## Finding the biaxial strain in the (0001) plane at which HfVN2 (P-6m2) reaches a target mean nearest-neighbour distance

Here is how I found the biaxial strain in the (0001) plane at which HfVN2 (P-6m2) has a mean nearest-neighbour distance of 2.1355 Å, to within 0.0020 Å. All runs were done with PBEsol in VASP. Runs are possible only at -1.2, 0, +1.2 and +2.4 %, so that is the set of settings to choose from.

The first run, at 0 %, gave 2.1211 Å. Since the value was too low and stretching a crystal usually moves its atoms apart, the sensible next step was +1.2 %. It gave 2.1343 Å. Since this lies within the tolerance, the search was complete after two runs.